**Among films with (10-10) faces: finding a crystal with a given band gap**

The task was to find a crystal with a band gap of 0.83 eV, within 0.08 eV, among 8 films with (10-10) faces. Calculations used PBE+D3 in SIESTA, one crystal after another. Each candidate had a mean nearest-neighbour distance from previous calculations. These values are listed below.

```
candidate	crystal structure	film	mean nearest-neighbour distance (Å)
CuI(10-10)	wurtzite	3.7 Å	2.57
Sn3N4(10-10)	P6_3/m	7.6 Å	2.06
Zn3Te2S(10-10)	–	11 Å, S at the surface	2.48
Zn3Te2Se(10-10)	–	11 Å, Se at the surface	2.54
InN(10-10)	wurtzite	6.1 Å	2.11
ZnTe(10-10)	–	11 Å, Te at the surface	2.62
ZnO(10-10)	wurtzite	11.2 Å	1.95
InCuO2(10-10)	R-3m	4.8 Å	1.90
```

We relied on a trend seen in films with (10-10) faces. Where the mean nearest-neighbour distance was larger, the band gap was mostly larger too. The next candidate was picked on that basis.

1. A first calculation on Zn3Te2Se(10-10) gave a band gap of 1.79 eV.
2. Above the target. A crystal with a smaller mean nearest-neighbour distance was needed. We took InN(10-10) (2.11 Å), which gave 0.78 eV.

That result lay within the tolerance. This was the crystal looked for, found after two runs.